**Screening of crystals of space group C2/c that contain oxygen for a set minimum direct gap**

This search looks among 10 crystals of space group C2/c that contain oxygen for a minimum direct gap of 4.784 eV, within 0.100 eV, calculating one candidate at a time with HSE06@PBE in GPAW. The crystal structures had been relaxed with PBE before these calculations. For every candidate, the mean atomic mass is known in advance:

| candidate | mean atomic mass (u) |
|---|---|
| Zn3As2O8 | 36.5 |
| Li6Hf2O7 | 34.0 |
| Zn3Sb2O8 | 43.7 |
| ZnGeO3 | 37.2 |
| ZrMo2O8 | 37.4 |
| Si2SnO6 | 30.1 |
| Na2PbO2 | 57.0 |
| ZnP2O6 | 24.8 |
| Zn3P2O8 | 29.7 |
| RbBiO2 | 81.6 |

For crystals of space group C2/c that contain oxygen, earlier results indicate that the minimum direct gap is mostly smaller where the mean atomic mass is higher, which informs the choice of candidate.

The search begins with Si2SnO6, which gives 4.902 eV. Too high. Next comes Li6Hf2O7, whose mean atomic mass is higher at 34.0 u, and it gives 5.941 eV. The result for Li6Hf2O7 moved away from the target, against the rule of thumb, so mean atomic mass is not all that counts. The search goes on. Zn3Sb2O8 follows, as its mean atomic mass of 43.7 u is higher and the last result was too high. The result is 3.066 eV. From a linear estimate through the last two results, the target lies near a mean atomic mass of 37.9 u. The closest remaining candidate is ZrMo2O8, at 37.4 u, giving 4.724 eV. Here the result falls within the tolerance, identifying this crystal as the one looked for.